## Searching among crystals that contain oxygen for a target minimum direct gap

Among 17 crystals that contain oxygen, a crystal is sought with a minimum direct gap of 1.55 eV, within a tolerance of 0.10 eV. The minimum direct gap of each candidate is calculated in turn with SCAN, using VASP 6.6.1. Prior to these calculations, all structures were relaxed with PBE+D3(BJ). The mean atomic mass of each candidate, already known, is listed in the following table.

| candidate | mean atomic mass (u) |
|---|---|
| CdPbO2 (P4mm) | 88 |
| ZnSnO2 (P4mm) | 54 |
| ZnO (P4_2/mnm) | 41 |
| CdSnO2 (P4mm) | 66 |
| MgSnO2 (Amm2) | 44 |
| SiCO4 (Cmmm) | 17 |
| VOF3 (P2_1/c) | 25 |
| AgIO4 (I-42m) | 50 |
| VOF3 (Pnc2) | 25 |
| MgSnO2 (P4mm) | 44 |
| VOF3 (P4_1) | 25 |
| SnO (Cmc2_1) | 67 |
| ZnO (rock salt) | 41 |
| MgPbO2 (Amm2) | 66 |
| VOF3 (P-42_1m) | 25 |
| ZnO (wurtzite) | 41 |
| ZnO (P6_3/mmc) | 41 |

For crystals that contain oxygen, earlier results suggest that a higher mean atomic mass usually accompanies a smaller minimum direct gap, and the candidates are chosen with this in mind.

1. SiCO4 is calculated first and gives 2.91 eV.
2. To lower the result, the search moves to a higher mean atomic mass, selecting MgSnO2 (Amm2) (44 u). The value obtained is 1.50 eV.

With this value, the crystal meets the target of 1.55 eV and the search is complete after two runs.